One candidate at a time, the density is calculated with MACE-MPA-0 in MACE until one of 9 crystals of three elements gives 1.9 g/cm³ within 0.2 g/cm³.

Listed below, the mean atomic mass of every candidate, known beforehand.

```
candidate	structure	mean atomic mass (u)
HfSnO4	Pnc2	60
HfNb3O8	R-3m	49
SrIn2As2	P6_3/mmc	93
Ge2PbTe3	Immm	123
Si3Sn2O10	Imm2	32
CsNa2P	Heusler	52
NaGaCd2	F-43m	79
MnGa2O4	spinel	37
Co3Cu2Pt3	R3m	111
```

The choice of candidate relies on earlier results for crystals of three elements, in which a higher mean atomic mass mostly came with a higher density.

1. For Co3Cu2Pt3, calculated first, the result is 13.8 g/cm³.
2. A lower mean atomic mass should lower the result. Candidate Si3Sn2O10 (32 u) gives 2.0 g/cm³.

This crystal is the one sought. Search complete.